Here we ask which of 11 crystals that contain magnesium comes within 5.0 GPa of a bulk modulus of 43.0 GPa. Calculations with PBE in the unnamed plane-wave code are run for one candidate after another. Earlier calculations give us a starting point: the mean nearest-neighbour distance of each candidate, shown in the table below.

| candidate | mean nearest-neighbour distance (Å) |
|---|---|
| MgGe2O5 (Cmcm) | 1.89 |
| MgMnS2 (P-4m2) | 2.41 |
| MgZn2Se3 (Pmm2) | 2.50 |
| MgSiN2 (P3m1) | 1.79 |
| Mg2SnO4 (spinel) | 2.02 |
| MgGeO3 (R-3) | 1.92 |
| Mg3ZnO4 (P2/m) | 2.13 |
| MgSi2SnO7 (C2) | 1.72 |
| MgZnCd2S3O (Pm) | 2.25 |
| Sr2MgMoO6 (Fm-3m) | 2.12 |
| Mg3Sn (P6_3/mmc) | 3.16 |

When choosing among crystals that contain magnesium, it helps that a larger mean nearest-neighbour distance has mostly gone with a lower bulk modulus in earlier results for such crystals. We let this guide the search.

Starting with Sr2MgMoO6, we find a bulk modulus of 128.9 GPa. We are too high, which points to a crystal with a larger mean nearest-neighbour distance. With 2.50 Å, MgZn2Se3 fits, and it gives 52.2 GPa. That is too high, so next we take a crystal with a larger mean nearest-neighbour distance: Mg3Sn, whose mean nearest-neighbour distance is 3.16 Å. It gives 40.5 GPa. So this crystal is the one we were searching for, and we can stop here.